Identifying a crystal with a set Young's modulus among crystals that contain strontium

We seek, among 12 crystals that contain strontium, a crystal whose Young's modulus equals 172.29 GPa to within 10.00 GPa. Each candidate is computed in turn with PBEsol in Quantum ESPRESSO.

As a starting point, the table below gives the formation energy of each candidate from earlier calculations.

\begin{tabular}{lrr}
\hline
candidate & structure & formation energy (eV/atom) \\
\hline
Sr3Ca & Cu3Au type & 0.0113 \\
SrCa3O4 & R-3m & -2.9876 \\
Sr3Ga & Fm-3m & -0.0094 \\
SrB6 & Pm-3m & -0.4466 \\
Sr4Se3S & Pm-3m & -2.0998 \\
Sr2CaO3 & P-3m1 & -2.8719 \\
SrFeO2 & P4/mmm & -2.0305 \\
Sr2ZrTiO6 & P4/mmm & -3.2956 \\
BaSrGe & half-Heusler & -0.4814 \\
SrAl2Te4 & I422 & -0.8041 \\
SrSi2 & P4\_332 & -0.4178 \\
SrMoO3 & cubic perovskite & -2.5197 \\
\hline
\end{tabular}

Within crystals that contain strontium, previous results link a higher formation energy mostly to a lower Young's modulus. The next candidate is chosen with this in mind.

Starting with BaSrGe yields 29.80 GPa. Next is Sr4Se3S, whose formation energy of -2.0998 eV/atom is lower. Its result is 75.20 GPa. Since the value is too low, SrCa3O4 is tried next, having a lower formation energy of -2.9876 eV/atom. It yields 178.64 GPa. Since this agrees with the target of 172.29 GPa, the search ends with this crystal.